# Search among films with (11-20) faces for a given surface energy

Which of 9 films with (11-20) faces has a surface energy of 0.326 J/m², within 0.050 J/m²? The surface energy is calculated with MACE-MPA-0 in MACE 0.3.16, one candidate at a time. Known mean nearest-neighbour distance of the candidates, from earlier calculations, is listed below.

| candidate | crystal structure | film | mean nearest-neighbour distance (Å) |
|---|---|---|---|
| ErTlTeSe(11-20) | R3m | 4.3 Å | 2.918 |
| Mg3P2(11-20) | P-3m1 | 12.4 Å | 2.563 |
| La2SeO2(11-20) | P-3m1 | 4.0 Å | 2.380 |
| Ti2O(11-20) | CdI2 type | 4.5 Å | 2.006 |
| HfBe2(11-20) | P6/mmm | 5.7 Å | 2.303 |
| MgZnO2(11-20) | R-3m | 4.5 Å | 2.055 |
| HfMoCN(11-20) | P3m1 | 9.0 Å | 2.100 |
| ZrTiNbN3(11-20) | P3m1 | 6.2 Å | 2.059 |
| In2CO(11-20) | R3m | 7.4 Å | 2.137 |

Earlier results show a pattern for films with (11-20) faces. Those with a larger mean nearest-neighbour distance mostly have a lower surface energy, which guides the next pick.

ZrTiNbN3(11-20) is run first and yields 2.112 J/m².

Too high, so next is ErTlTeSe(11-20), with its larger mean nearest-neighbour distance (2.918 Å). It comes out at 0.319 J/m².

That matches the target of 0.326 J/m², so this is the crystal sought. The search ends after two runs.